Goal: find, among 14 crystals that contain cobalt, a crystal with a mean nearest-neighbour distance of 2.50 Å, within 0.01 Å. We run MACE-MPA-0 in MACE 0.3.16 on one candidate at a time. We start from the mean atomic mass of each candidate, which is already known:

| candidate | mean atomic mass (u) |
|---|---|
| CoNiMo2Si8 (P2/m) | 44.5 |
| Fe7Co (C2/m) | 56.2 |
| MnFe2Co2Ni7 (P-4m2) | 57.9 |
| CoGe (Pnma) | 65.8 |
| Al4Co3 (C2/m) | 40.7 |
| Fe3Co2Ni (P2/m) | 57.3 |
| Al8CoNi4Rh (P2/m) | 43.7 |
| FeCoPt (C2/m) | 103.3 |
| Co2Ir (I4/mmm) | 103.4 |
| AlCoCuRu (F-43m) | 62.6 |
| MnCo2Ni2W5 (P4/mmm) | 120.9 |
| CoPdSi2 (Pmn2_1) | 55.4 |
| CoNi2O4 (spinel) | 34.3 |
| NbCo2Rh (P4/mmm) | 78.4 |

Earlier results for crystals that contain cobalt show that those with a higher mean atomic mass mostly have a larger mean nearest-neighbour distance. We can use that to guide the choice.

Our first calculation is for Al4Co3, and it gives 2.39 Å. Too low. Next is Fe3Co2Ni, whose mean atomic mass is higher at 57.3 u, and it gives 2.47 Å. Fitting a straight line through the last two results, we'd want a mean atomic mass of roughly 63.5 u. AlCoCuRu comes closest among the rest at 62.6 u. It gives 2.54 Å. A straight line through the last two results puts the target at a mean atomic mass of about 59.6 u. The closest remaining candidate is MnFe2Co2Ni7, at 57.9 u, and it gives 2.49 Å. This crystal fits, and the search ends after four runs.